Using VASP 6.6.1 with PBE, we search for the strain along [010] under uniaxial stress at which the volume per atom of HfTiO4 (Pc) equals 11.138 Å³, allowing 0.006 Å³. Runs can be performed at 0, +1.2, +2.4 and +3.6 %, but not at any intermediate setting.

At 0 %, the first result is 11.021 Å³. The result so far is too low. Since stretching a crystal usually gives it more volume, we move to +2.4 %, which gives 11.107 Å³. Drawing a straight line through the latest two points puts the target near +3.3 %. At +3.6 %, the closest setting, the result is 11.142 Å³. This lies within the tolerance, which completes the search.